Among 8 crystals of the CsCl type that contain ruthenium, the search is for a crystal with an elastic constant C11 of 375 GPa, within 4 GPa, and the candidates are taken one by one and calculated with PET-OMAD-S using UPET. For each of the candidates, the formation energy is known from previous calculations, as summarised in the table that follows.

```
candidate,formation energy (eV/atom)
RuSi,-0.72
AlRu,-0.63
HfRu,-0.78
GaRu,-0.31
ZrRu,-0.65
TiRu,-0.75
RuGe,-0.31
ScRu,-0.50
```

Among crystals of the CsCl type that contain ruthenium, a higher formation energy has mostly gone together with a lower elastic constant C11 in earlier results, which provides a guide for the search.

Starting with ScRu, the calculation gives an elastic constant C11 of 227 GPa. Because the value is below the target, HfRu is tried next, since its formation energy of -0.78 eV/atom is lower. It returns 374 GPa. This crystal is therefore the one that was sought, and the search ends here.